**Going through crystals with the cubic perovskite structure to hit a chosen Young's modulus**

The question is which of 13 crystals with the cubic perovskite structure reaches a Young's modulus of 66.35 GPa, give or take 10.00 GPa. Each candidate gets its own MACE-MPA-0 calculation in MACE 0.3.16.

Here is the volume per atom of each candidate, from earlier calculations:

| candidate | volume per atom (Å³) |
|---|---|
| MnTlF3 | 16.2 |
| CsCdBr3 | 36.0 |
| CaSiO3 | 9.4 |
| MgTiO3 | 11.4 |
| CsGeBr3 | 35.7 |
| BaZrO3 | 15.4 |
| ScAlO3 | 9.6 |
| GdGaO3 | 11.5 |
| SrTaO3 | 13.4 |
| ScAgO3 | 12.9 |
| SrHfSe3 | 28.0 |
| BaSnO3 | 14.6 |
| SrZrO3 | 14.8 |

Earlier results for crystals with the cubic perovskite structure show that those with a larger volume per atom mostly have a lower Young's modulus. We can use that to guide the choice.

1. Starting with SrZrO3, the result is 222.01 GPa.
2. The value being too high, the search turns to SrHfSe3, which has a larger volume per atom (28.0 Å³). Its calculated value is 69.97 GPa.

This one meets the target of 66.35 GPa within the tolerance, which makes it the crystal we were after.